**A target maximum zone-centre phonon frequency without LO shift among crystals that contain oxygen**

The aim is to find, among 14 crystals that contain oxygen, one with a maximum zone-centre phonon frequency without LO shift of 886.98 cm⁻¹ (tolerance 20.00 cm⁻¹). Each candidate is calculated in turn with SCAN in VASP 6.6.1. From earlier calculations, the candidates have the following mean nearest-neighbour distances:

```
candidate         structure  mean nearest-neighbour distance (Å)
TiCO4                  Cmmm                               1.7030
MgZrAl2O6            P4/mmm                               1.9479
ZnO               rock salt                               2.1337
HfO2               P4_2/nmc                               2.0358
LuYO3                  P3m1                               2.2369
MgTiO3     cubic perovskite                               2.0627
Ba2ZrPbO6            P4/mmm                               2.2801
BaSnO3     cubic perovskite                               2.2345
TiGeO4                 Cmmm                               1.9084
HfTiPb2O6             Fm-3m                               2.1424
MgO                P6_3/mmc                               2.0032
SnO2               P4_2/nmc                               2.0220
Ag2O                  Pn-3m                               2.0502
Sr4Sb2O              I4/mmm                               2.8549
```

Earlier results show that, for crystals that contain oxygen, the maximum zone-centre phonon frequency without LO shift is mostly lower when the mean nearest-neighbour distance is larger. This guides which candidate comes next.

We start with Sr4Sb2O, which gives 309.91 cm⁻¹.

Since the value is too low, we pick ZnO with its smaller mean nearest-neighbour distance (2.1337 Å) and obtain 237.31 cm⁻¹.

The result for ZnO went against the expected trend, so factors besides the mean nearest-neighbour distance matter. The search goes on. Since the value is too low, we pick TiCO4 with its smaller mean nearest-neighbour distance (1.7030 Å) and obtain 876.43 cm⁻¹.

That matches 886.98 cm⁻¹ within tolerance, and this crystal is the one looked for, found after three runs.